## Determination of the strain along [010] under uniaxial stress required for a given volume per atom of Si2GeSnO8 (Pmmm)

For Si2GeSnO8 (Pmmm), the strain along [010] under uniaxial stress is sought at which the volume per atom equals 9.69 Å³ within a tolerance of 0.01 Å³. The calculations use MACE-MPA-0 in MACE. At settings other than 0, +0.5, +1 and +1.5 %, no runs could be done.

Starting at 0 %, one obtains 9.58 Å³. It is known that stretching a crystal usually gives it more volume. With the current value too low, the search therefore moves to +0.5 %, where the result is 9.61 Å³.

A straight line fitted through the two latest points meets the target near +1.83 %. The closest setting available, +1.5 %, yields 9.68 Å³. This result is close enough to the target of 9.69 Å³, so the search stops here, after three runs in total.